The strain along [100] under uniaxial stress required for Al5Ni (C2/m) to have a mean nearest-neighbour distance of 2.61 Å, within a tolerance of 0.01 Å, is found through a series of PBE calculations in CP2K. Calculations are available only at the settings -4.5, -3, -1.5 and 0 %.

The search begins at 0 %, where the result is 2.66 Å. It is known that stretching a crystal usually moves its atoms apart. As the result so far is too high, the search moves to -3 %, where the value is 2.63 Å.

A straight line through the last two runs reaches the target at about -5.0 %. The nearest available setting is -4.5 %, which gives 2.61 Å. This value lies within the tolerance of the target, so the search stops here.